Setting the minimum direct gap of B5P3N2 (Imm2) through the biaxial strain in the (010) plane

At which biaxial strain in the (010) plane does the minimum direct gap of B5P3N2 (Imm2) reach 0.55 eV, within 0.01 eV? PBEsol calculations in VASP answer this. Calculations are available only at the following settings: 0, +1, +2 and +3 %.

Starting at +1 %, the value comes out as 0.61 eV.

This is too high, and one run does not show which way to go. A second run at 0 % gives 0.55 eV.

The value falls inside the tolerance around the target, 0.55 eV, and the search ends.